### Finding the strain along [1-100] under uniaxial stress at which CoPd (P3m1) reaches a set volume per atom

Goal: the strain along [1-100] under uniaxial stress at which the volume per atom of CoPd (P3m1) reaches 13.38 Å³, within 0.01 Å³. Calculations use MACE-MPA-0 in MACE. The available settings are -0.75, 0, +0.75 and +1.5 %. No others can be run.

First setting +1.5 %. The value comes out as 13.49 Å³. Stretching a crystal usually gives it more volume. The value so far is too high. So +0.75 % is tried next. It gives 13.45 Å³. By a straight line through the last two results, the target lies near -0.56 %. -0.75 % is the closest setting available. It yields 13.37 Å³. The value is within the tolerance. The target was 13.38 Å³. Runs made: three runs.